The density of TaRuWMo (F-43m) is to reach 14.932 g/cm³ within 0.030 g/cm³. The biaxial strain in the (001) plane needed is found by calculations with PBEsol in VASP 6.6.1. The available settings are limited to 0, +1, +2 and +3 %.

Run 1 at 0 %: 15.104 g/cm³. The result is too high, and stretching a crystal usually lowers its density. The search therefore continues with +1 %, giving 14.926 g/cm³. That matches 14.932 g/cm³ within tolerance, and the search stops here, after two runs. Exactly 14.932 g/cm³ lies at about +0.97 %, interpolated between runs.